**Adjusting the share of Nb replaced by Ta to reach a wanted density in NbP (I4_1md)**

Problem: at which share of Nb replaced by Ta does the density of NbP (I4_1md) reach 7.06 g/cm³, within 0.20 g/cm³? We answer this with calculations using PET-OMat-S in UPET. The allowed settings are 0, 25, 50, 75 and 100 %, and no others.

The first run is at 0 %. It gives 6.37 g/cm³. A first result below the target at the outermost setting leaves only one direction open. The search therefore turns to 25 % and finds 7.53 g/cm³. No available setting meets the tolerance. The target 7.06 g/cm³ falls between the results for 0 % and 25 %, which are neighbours. We report 25 % as the closest, giving 7.53 g/cm³. Linear interpolation puts the target near 15 %.